This section locates, by r2SCAN calculations in GPAW 26.7.0, the strain along [001] under uniaxial stress for which the density of PbTe (rock salt) equals 8.052 g/cm³ within 0.006 g/cm³. Calculations are available only at -1.5, -1, -0.5 and 0 %.

Starting at 0 %, we obtain 8.013 g/cm³. The value so far is too low. Since stretching a crystal usually lowers its density, the next run used -1 %, which gave 8.087 g/cm³.

A straight line through the two most recent points meets the target near -0.53 %. The run at -0.5 %, the nearest possible setting, yields 8.050 g/cm³. This result lies within the tolerance, which ends the search after three runs.